## Crystals that contain gallium screened by band gap

The task: among 10 crystals that contain gallium, find one whose band gap is 3.34 eV, within 0.08 eV. We run PBE in VASP for one crystal at a time. We did not relax the structures with the same method. That step was done with PBEsol. The table below gives the known mean atomic mass of each candidate.

```
candidate     structure  mean atomic mass (u)
Li4Zn3GaAg8       Pm-3m                 72.29
GaIn3Se4           Cmmm                 91.26
La2AlGaNi8        P-6m2                 70.34
MgGa2GeN4           I-4                 36.55
Ga3AlAs4             Cm                 66.98
AlGa2InSb3As         Cm                 90.18
AlGa4As3P2        I-4m2                 59.26
Y2AlGaPd8          Cmmm                 93.82
AgGaS2            I-42d                 60.43
AlGa3O6             R32                 33.21
```

Earlier results give us a rule of thumb for crystals that contain gallium. When the mean atomic mass is higher, the band gap is mostly smaller. This guides which candidate we try. Our first calculation is for AgGaS2. It gives 0.94 eV. This is too low, so we go to a crystal with a lower mean atomic mass. That is AlGa3O6, with 33.21 u. Its result is 3.33 eV. So the search ends here, after two runs. This is the crystal we wanted.